Searching crystals of space group P-42m for a target bulk modulus

Which of 12 crystals of space group P-42m has a bulk modulus of 236.3 GPa, within 7.0 GPa? The bulk modulus is calculated with PBEsol in VASP, one candidate at a time. Earlier calculations give the following volume per atom for each of the candidates.

```
candidate,volume per atom (Å³)
ScGaB2N4,8.91
Cd4TeSe2S,28.74
Y2ScGaN4,15.17
ZnIn2S4,23.38
B4AsPN2,9.02
In4AsPN2,20.58
Al4AsPN2,15.17
Zn4TeSe2S,22.89
In4SbAsP2,28.29
In4SbAs2P,29.02
Ga4AsPN2,15.88
Zn2CdHgTe4,31.03
```

Since earlier results for crystals of space group P-42m show that those with a larger volume per atom mostly have a lower bulk modulus, the volume per atom of each candidate offered a guide to where its bulk modulus would lie. The search starts with Zn4TeSe2S, which gives a bulk modulus of 63.7 GPa. With the value too low, a candidate with a smaller volume per atom follows. ScGaB2N4, whose volume per atom is 8.91 Å³, gives 235.3 GPa. With this, the search has found the crystal it was looking for after two runs.